A target ionisation energy among single layers

The search covers 9 single layers, looking for an ionisation energy of 6.75 eV give or take 0.08 eV. Each candidate is calculated in turn, with RPBE+D3 in GPAW. The structures used here were relaxed in advance at the PBE+D3(BJ) level.

Each candidate has a known band gap from earlier calculations. They are as follows.

```
candidate    band gap (eV)
Sb2S3                 1.38
BiSb3Te4Se2           0.82
BiSbS3                1.54
MgZnCl4               4.71
BiSbTe3               0.94
SbBr3                 2.55
Sb2Te3                0.79
Sb2Se3                0.90
SnS2                  1.67
```

Among single layers, a larger band gap has mostly gone with a higher ionisation energy in earlier results. The search uses this as a guide, within single layers.

First candidate: BiSb3Te4Se2. It gives 4.72 eV.

That is too low, so next comes a crystal with a larger band gap: MgZnCl4, at 4.71 eV. It gives 7.84 eV.

That is too high, so next comes a crystal with a smaller band gap: SnS2, at 1.67 eV. It gives 6.70 eV.

This crystal is the one sought. The search is complete after three runs.